For CdPbTeSe (R3m), the pressure giving a volume per atom of 28.1 Å³ within 0.2 Å³ is located by calculations with r2SCAN in VASP. Calculations are available only at the following settings: 0, 2, 4 and 8 GPa.

Run 1 is made at 0 GPa and gives 28.7 Å³. It is known that pressure lowers the volume per atom. As the value was too high, the search moved to 4 GPa, and the result was 26.9 Å³.

From a straight line through the two latest runs, the target lies at about 1.3 GPa. The nearest setting available is 2 GPa. It gives 27.7 Å³. The search ends without a match. The settings 0 GPa and 2 GPa are adjacent, and their results bracket the target of 28.1 Å³, yet both fall outside the tolerance. The closest result, 27.7 Å³, belongs to 2 GPa. A straight line between the two results meets the target at approximately 1.2 GPa.